Searching among crystals of space group P-62m that contain germanium for a wanted quasiparticle mass enhancement

I tried to identify which of 9 crystals of space group P-62m that contain germanium has a quasiparticle mass enhancement matching 1.05 within 0.01. For this I ran PBEsol+DMFT calculations in w2dynamics, one candidate at a time. The atomic positions and cell shapes come from a relaxation that I had done before with r2SCAN. DMFT describes the paramagnet at 600 K.

Earlier calculations give the maximum instantaneous d-shell moment for every candidate. I list them below.

| candidate | max. instantaneous moment of a d shell (μB) |
|---|---|
| TiCoGe | 1.6 |
| ZrTiGe | 1.6 |
| Zr3Ti3SiGe2 | 1.6 |
| Zr6NiGe2 | 1.1 |
| ScRhGe | 1.2 |
| Ti3Ta3SiGe2 | 1.6 |
| TiTaGe | 1.6 |
| Ta6NiGe2 | 1.1 |
| ScRuGe | 1.5 |

For crystals of space group P-62m that contain germanium, earlier results suggest that the quasiparticle mass enhancement is mostly larger when the maximum instantaneous d-shell moment is larger. I used this rule to pick candidates. My first calculation was for ScRuGe, with a result of 1.11. To bring the result down, I went to Zr6NiGe2, which has a smaller maximum instantaneous d-shell moment (1.1 μB). Its result was 1.02. A linear estimate from the last two results pointed to a maximum instantaneous d-shell moment of about 1.2 μB. I picked ScRhGe, with 1.2 μB, as the closest remaining crystal and obtained 1.05. This crystal is the one I was looking for, so the search ended there.